At which share of Ni replaced by Pt does the formation energy of Ni4W (I4/m) reach -0.245 eV/atom, within 0.008 eV/atom? We answer this with PBEsol calculations in the unnamed code. Keep in mind that runs are possible only at 0, 25, 50, 75 and 100 %.

Our first calculation is at 0 %. It gives -0.134 eV/atom.

The first run used a setting at one end of the range, and its value came out too high. That leaves only settings on one side, so the next run uses 25 %, which gives -0.203 eV/atom.

The linear estimate from the two latest results is about 40 %. The closest setting to that is 50 %, which gives -0.250 eV/atom.

This matches the target of -0.245 eV/atom within the tolerance, so the search stops after three runs.

Here are the runs from this section once more, in the order in which they were done.

| share replaced (%) | formation energy (eV/atom) |
|---|---|
| 0 | -0.134 |
| 25 | -0.203 |
| 50 | -0.250 |